# Finding a given density among crystals of space group P6_3mc

The aim is to identify, among 12 crystals of space group P6_3mc, a crystal with a density of 11.197 g/cm³ within 0.200 g/cm³, calculating the density of one candidate after another with r2SCAN in the unnamed plane-wave code. Already known for all of them, the mean atomic mass is shown in the following table.

```
candidate  mean atomic mass (u)
Zn2HgTe3                 119.02
ScAuC                     84.65
HfNiGe                   103.27
CuSeCN                    42.13
CaInAsO                   61.45
NaMgSb                    56.35
Ga2InP3                   57.86
La4MnS6O                  68.24
NbCrAlC                   45.97
AlIn2N3                   49.77
CaHgSO                    72.18
SiC                       20.05
```

Earlier results for crystals of space group P6_3mc point to a tendency for the density to be higher when the mean atomic mass is higher, and the search makes use of this.

The calculation for AlIn2N3, the first candidate, yields a density of 5.977 g/cm³. The value is too low, which points to a higher mean atomic mass. The next choice, HfNiGe at 103.27 u, yields 11.064 g/cm³. The result lies within the allowed deviation from the target, and this crystal ends the search.